Which pressure yields a minimum direct gap of 3.7 eV (within 0.1 eV) for Ba2CaTeO6 (Fm-3m)? We answer with PBEsol calculations in FLEUR MaX-R8.1. Runs are possible at 0, 3, 6 and 12 GPa, and at no other setting.

At 0 GPa, the first calculation yields 3.3 eV. The run at the extreme setting returns a value below the target. This leaves settings on one side only, and the next candidate there is 3 GPa. It yields 3.5 eV. The linear estimate from the last two runs points to about 6.0 GPa. We run at 6 GPa, the closest available setting, and obtain 3.7 eV. With this run the target 3.7 eV is met within the tolerance. The search is complete after three runs.

The following table collects the runs in the sequence in which they are carried out.

| pressure (GPa) | minimum direct gap (eV) |
|---|---|
| 0 | 3.3 |
| 3 | 3.5 |
| 6 | 3.7 |